# Worked example: which of the crystals of space group P-6m2 has the wanted mean nearest-neighbour distance

The task is to find, among 10 crystals of space group P-6m2, a crystal with a mean nearest-neighbour distance of 2.9174 Å, within 0.0300 Å. The mean nearest-neighbour distance is computed for one candidate after another, using PBEsol in VASP 6.6.1. The following table lists the mean atomic mass of each candidate, which is known beforehand.

| candidate | mean atomic mass (u) |
|---|---|
| MnMoCN | 44.2 |
| In2Ag3Au3 | 143.0 |
| MgNi4Ge | 55.3 |
| GeSnO4 | 42.6 |
| Ta3Te2Se | 146.2 |
| Zr2TaC3 | 66.6 |
| Cu3AuSn4 | 107.8 |
| Mg5CdO6 | 27.5 |
| HfNb3N4 | 64.2 |
| BaYMg4 | 53.9 |

Earlier results give us a guide for crystals of space group P-6m2. The mean atomic mass and the mean nearest-neighbour distance mostly rise together in them. So a higher mean atomic mass points to a larger mean nearest-neighbour distance.

We start with HfNb3N4. The calculation gives 2.1949 Å.

The last result lies below the target. We pick In2Ag3Au3, since its mean atomic mass of 143.0 u is higher. Its result is 2.9055 Å.

This lies within the tolerance. The search therefore stops at this crystal.